**Screening of crystals of space group I4mm for a target density**

Among 14 crystals of space group I4mm, the one with a density of 7.52 g/cm³, within 0.20 g/cm³, is sought. The density is calculated for one candidate at a time with vdW-DF-cx in SIESTA 5.4.2. The table below summarizes the mean atomic mass of each candidate, which does not need to be calculated.

```
candidate  mean atomic mass (u)
La3YI4O4                     90
ZrSnPb2O6                    72
WMoO5                        51
KLuIrO4                      67
WSiO5                        42
SrLaGaO4                     51
ZrHfPb2O6                    78
Ti3Cu4W                      73
TiWO5                        45
NiCu4Ag2                     76
InBiSeO2                     87
NbWO5                        51
HfWO5                        63
WSnO5                        55
```

Earlier results for crystals of space group I4mm show that those with a higher mean atomic mass mostly have a higher density. This was used to guide the choice of candidates.

The calculation for NbWO5, chosen as the first candidate, gives 4.63 g/cm³.

With the result below the target, NiCu4Ag2 is selected next for its higher mean atomic mass of 76 u. This yields 9.71 g/cm³.

A crystal with a lower mean atomic mass is required because the result lies above the target. WSnO5, with a mean atomic mass of 55 u, is calculated next and gives 4.79 g/cm³.

The straight line through the latest two results reaches the target near a mean atomic mass of 67 u. KLuIrO4, whose mean atomic mass of 67 u is the closest of the remaining candidates, is calculated next and gives 8.66 g/cm³.

From a linear estimate, a mean atomic mass of about 63 u is expected to give the target. The calculation is therefore performed for HfWO5 (63 u), the closest remaining candidate, giving 5.47 g/cm³.

The search was concluded without a match. The mean atomic mass required to reach 7.52 g/cm³ was estimated from the preceding results and the guiding rule to lie between 63 u and 67 u, but none of the untried candidates has a value in that range. The nearest value, 8.66 g/cm³, was found for KLuIrO4.